Calculations with r2SCAN+D3(BJ) in GPAW search 13 crystals that contain aluminium for an effective electron mass of 0.376 mₑ, within 0.010 mₑ. One candidate is calculated at a time. Structure relaxation was done earlier, with PBE. The band gap of every candidate is known from earlier calculations. It is listed in the following table.

| candidate | band gap (eV) |
|---|---|
| Al3SbAs2 (P3m1) | 0.986 |
| Al2CS (R3m) | 1.264 |
| Al2In2SbAs2P (Pm) | 0.731 |
| AlGa5As6 (C222) | 0.861 |
| Al2AsP (P3m1) | 1.963 |
| Al4GaInSb6 (P3m1) | 0.493 |
| AlGaInAs3 (Cm) | 0.733 |
| Al3As2P (P3m1) | 1.743 |
| MgZnAl4O8 (F-43m) | 5.014 |
| AlInO3 (R3c) | 2.892 |
| GaAlSb2 (P3m1) | 0.642 |
| AlP (wurtzite) | 2.316 |
| GaAlP2 (P3m1) | 1.907 |

The search was guided by earlier results for crystals that contain aluminium. In these, the effective electron mass is mostly larger where the band gap is larger.

The first candidate is Al2In2SbAs2P. Its effective electron mass is 0.083 mₑ.

The result is below the target. So the next candidate has a larger band gap: AlInO3, at 2.892 eV. It gives 0.301 mₑ.

The value is too low. The search moves to a larger band gap. MgZnAl4O8, with 5.014 eV, gives 0.371 mₑ.

This crystal is therefore the one sought.